Using PBEsol in Quantum ESPRESSO 7.5, we search for the pressure that gives Cu3Au (Cu3Au type) an elastic constant C11 of 287.10 GPa, within 4.00 GPa. The choice is limited to 0, 4, 8 and 12 GPa, because runs were possible only at these settings.

The first run, at 4 GPa, gives 242.49 GPa. This is too low, and one run does not show which way to go, so a second run is made at 8 GPa. It gives 265.93 GPa. A linear estimate based on the last two runs points to about 11.6 GPa. We therefore run at 12 GPa, the closest available setting, and obtain 289.54 GPa. This is within the tolerance, so the search ended after three runs.